The question is which pressure brings the density of AlGaPN (R3m) to 3.959 g/cm³, within 0.010 g/cm³. Runs with PBE in VASP are used to find it. The search is restricted to 0, 2, 4, 6 and 8 GPa, since runs are possible at these settings alone.

A first calculation is made at 4 GPa. It yields 3.828 g/cm³. The last result was too low. The correction follows from the fact that pressure raises the density. The next run was made at 8 GPa. This gave 3.953 g/cm³. The target was 3.959 g/cm³, and this result lies within the tolerance. The search therefore ends.